We wish to know the biaxial strain in the (001) plane at which the mean nearest-neighbour distance of Al2Ru (Fddd) comes to 2.567 Å, give or take 0.001 Å. Calculations with HSE06, carried out in the unnamed plane-wave code, will settle the question. Only the settings -2, -1, 0, +1 and +2 % can be computed. Intermediate values are not available.

The opening run is made at 0 %, and it returns 2.560 Å. Too low so far. To learn which way the value moves, we add a run at +2 %, which yields 2.552 Å. From a linear estimate, about -1.8 % should hit the target. The closest available setting is -2 %, and its result is 2.568 Å. The value is now close enough to 2.567 Å, and no further runs are needed.